### Tuning the band gap of Si3N4 (P31c) by changing the biaxial strain in the (0001) plane

Using PBE+D2 in Quantum ESPRESSO 7.5, we will search for the biaxial strain in the (0001) plane at which the band gap of Si3N4 (P31c) comes to 4.649 eV, allowing a deviation of 0.030 eV. Before these calculations, the crystal structures had been relaxed with PBE. Before you choose, check which settings are available. The calculations exist only for -3, -2, -1 and 0 %.

To begin, a run at −3 % yields 5.172 eV.

Because we started at an extreme setting and the result was too high, there is only one direction left to go. Next comes −1 %, which gives 4.843 eV.

Next, we draw a straight line through the last two points. It meets the target near +0.2 %, so we run at 0 %, the closest setting, and get 4.668 eV.

We are now within the tolerance, which ends the search after three runs.